**Screening crystals that contain iron by maximum zone-centre phonon frequency without LO shift**

Which of 12 crystals that contain iron has a maximum zone-centre phonon frequency without LO shift of 253 cm⁻¹, within 20 cm⁻¹? The maximum zone-centre phonon frequency without LO shift is calculated for one candidate at a time with rVV10 in the unnamed plane-wave code.

The mean nearest-neighbour distance of each candidate is known from earlier calculations. The table lists it.

| candidate | mean nearest-neighbour distance (Å) |
|---|---|
| NbFeTe2Se2 (P-6m2) | 2.66 |
| TiFeI6 (R3) | 2.79 |
| FePS3 (C2/m) | 2.14 |
| FeS (P4/nmm) | 2.18 |
| NbFeS4 (P-6m2) | 2.41 |
| MnFePBr (Pmm2) | 2.34 |
| VFeP2S6 (C2) | 2.14 |
| NbFeSe2S2 (P-6m2) | 2.47 |
| FeBN2 (P-6m2) | 1.63 |
| FeTe (P4/nmm) | 2.60 |
| FeBr3 (R-3) | 2.48 |
| Ga2Fe2O5 (P-3m1) | 1.97 |

In crystals that contain iron, mean nearest-neighbour distance and maximum zone-centre phonon frequency without LO shift mostly move in opposite directions, according to earlier results. So a larger mean nearest-neighbour distance points to a lower maximum zone-centre phonon frequency without LO shift. This guides the choice.

First comes NbFeS4, with a maximum zone-centre phonon frequency without LO shift of 395 cm⁻¹. The result lies above the target. Next is FeTe, with a larger mean nearest-neighbour distance of 2.60 Å. It gives 262 cm⁻¹. This is the crystal sought. The search took two runs.